In this example, the question is at which pressure the mean nearest-neighbour distance of Ti2AlBiO6 (P4/mmm) reaches 2.082 Å, within 0.002 Å. To answer it, we run calculations with MACE-MPA-0 in MACE. Before you choose, check which settings are available. The calculations exist only for 0, 2.5, 5, 7.5 and 10 GPa.

To begin, a run at 0 GPa yields 2.128 Å.

So far the value is too high. Since pressure usually brings the atoms closer together, the next setting should lie on the side this points to, so we try 5 GPa. It gives 2.104 Å.

From the last two runs, a linear estimate puts the target at roughly 9.6 GPa. We take 10 GPa, the nearest available setting, and obtain 2.083 Å.

That is within the tolerance of the target, so the search is finished.